Among 9 crystals of space group I4_1/amd, one with a basal-plane product of resistivity and mean free path of 18.332 ×10⁻¹⁶ Ω m² (within 0.500 ×10⁻¹⁶ Ω m²) is sought. Candidates are calculated one after the other with r2SCAN in the unnamed plane-wave code.

Values of Fermi velocity known from earlier calculations are listed below for each candidate:

| candidate | mean Fermi velocity (×10⁵ m/s) |
|---|---|
| PtRh | 3.851 |
| AlPt | 10.520 |
| NbAl | 4.720 |
| AlAg | 10.337 |
| Si | 13.322 |
| Al | 14.614 |
| CuPt | 3.047 |
| TiAl | 3.380 |
| Sn | 13.380 |

Since earlier results for crystals of space group I4_1/amd show that a smaller basal-plane product of resistivity and mean free path is mostly found together with a higher Fermi velocity, the candidates were chosen accordingly. Starting with Si, a value of 6.540 ×10⁻¹⁶ Ω m² is found. As the result is below the target, NbAl was chosen next for its lower Fermi velocity (4.720 ×10⁵ m/s). This gives 17.996 ×10⁻¹⁶ Ω m². This crystal is thus the one that was sought, found after two runs.